### The volume per atom of V (bcc) as a function of share of V replaced by Ta, with a search for a target value

Here I determine, with PBE calculations in ABINIT, the share of V replaced by Ta at which V (bcc) has a volume per atom of 17.2 Å³ within 0.2 Å³. The available settings are 0, 25, 50, 75 and 100 %, and I have no runs between them.

The run at 25 % comes first and gives 14.7 Å³. The result lies below the target, but the direction is not yet clear from one run, so I try 50 %. That gives 15.9 Å³. Drawing a straight line through the last two results, I expect the target at about 77 %. At 75 %, the nearest setting, I get 17.2 Å³. This result is within the tolerance, which ends the search after three runs.